**Finding the pressure at which Mo (bcc) reaches a target elastic constant C12**

Find the pressure at which Mo (bcc) has an elastic constant C12 of 172.89 GPa, within 2.00 GPa. The runs use PBE in VASP 6.6.1. We may compute the crystal at 0, 2.5, 5 and 7.5 GPa and at no other setting.

At 0 GPa, the first run gives 161.55 GPa. An end setting was used first and its value is too low. Only one side is left to search, and 5 GPa comes next, with 178.20 GPa.

By a straight line through the last two runs, the target lies at about 3.4 GPa. Running 2.5 GPa, the closest available, yields 169.94 GPa. Result: no setting found. The neighbours 2.5 GPa and 5 GPa bracket 172.89 GPa, both outside the tolerance, and 2.5 GPa comes closer, at 169.94 GPa. Interpolating linearly, 172.89 GPa would be reached at about 3.4 GPa.